We have 11 films that contain tin. We want one with a surface energy of 0.375 J/m², give or take 0.030 J/m². Each candidate is calculated separately with MACE-MPA-0 in MACE. From earlier calculations, we already know the mean nearest-neighbour distance of each candidate. Here they are.

```
candidate	crystal structure	film	mean nearest-neighbour distance (Å)
Ba2Sn(010)	Pnma	11.4 Å	3.4844
CdSn2Te2Se(010)	P2_1/m	6.6 Å	2.8070
SnPbTeSe(11-20)	R3m	4.5 Å	2.8439
CdSnTe2(11-20)	R-3m	4.5 Å	2.8897
GeSn2C(11-20)	R3m	3.9 Å	2.2586
ZnSnO3(100)	C2/m	12.6 Å	1.9854
Ni3Sn4(001)	C2/m	5.1 Å	2.5727
SnPbTe2(010)	C2/m	6.9 Å	3.0906
Sr2HfSnO6(100)	I4/m	11.5 Å	2.1382
TiSnO4(010)	Cmmm	6.7 Å	1.9714
AlAuSn2(11-20)	P-3m1	4.5 Å	2.7182
```

For films that contain tin, a larger mean nearest-neighbour distance mostly goes with a lower surface energy. That is what earlier results show. So it guides which candidate we pick. We calculate Ni3Sn4(001) first and get 0.798 J/m². Above target. We go to SnPbTe2(010), with its larger mean nearest-neighbour distance of 3.0906 Å, and get 0.358 J/m². This meets 0.375 J/m² within the tolerance. So the search has found its crystal.